For Sc3Al3Ga5BN12 (P31m), we look for the share of Ga replaced by In that brings the Young's modulus to 166 GPa, allowing a tolerance of 1 GPa. Each run is a calculation with PBEsol in the unnamed code. The calculations are limited to a fixed set of settings, namely 40, 60, 80 and 100 %, and no values in between are available.

The first run, at 80 %, gives 179 GPa. We are too high, but one run does not show which direction lowers the value. A second run at 60 % gives 180 GPa. Since the change went the wrong way, the next run goes to the other side, at 100 %, and yields 166 GPa. This result is within the tolerance, so the search is finished.